Pressure required for a given volume per atom of Ba2TiSnO6 (Pmm2)

Calculations with PET-MAD-S 1.6+D3(BJ) in UPET determine which pressure brings the volume per atom of Ba2TiSnO6 (Pmm2) to 13.20 Å³, within 0.04 Å³. For this search, runs are limited to 0, 3, 6, 9 and 12 GPa.

Starting point: 0 GPa, with a result of 13.42 Å³.

With the result too high, the search turns to the side indicated by physics: pressure lowers the volume per atom. Accordingly, 3 GPa is run next and returns 13.17 Å³. This meets the target of 13.20 Å³ within the tolerance, and the search is complete after two runs.